### Adjusting biaxial strain in the (0001) plane to reach a target maximum zone-centre phonon frequency without LO shift in SiO2 (P6_222)

Calculations with PET-OMat-S in UPET are used to find at which biaxial strain in the (0001) plane the maximum zone-centre phonon frequency without LO shift of SiO2 (P6_222) equals 1155 cm⁻¹, within 1 cm⁻¹. Calculations are available only at 0, +0.5, +1 and +1.5 %.

The first run, at +0.5 %, gives 1161 cm⁻¹. That is too high. To find out which way the value moves, a second run is made at 0 %, and it gives 1167 cm⁻¹.

By a linear estimate from the last two runs, the target lies at about +1.00 %. The closest setting that can be used is +1 %, and it gives 1155 cm⁻¹. The result is within the tolerance, and with that the search is complete after three runs.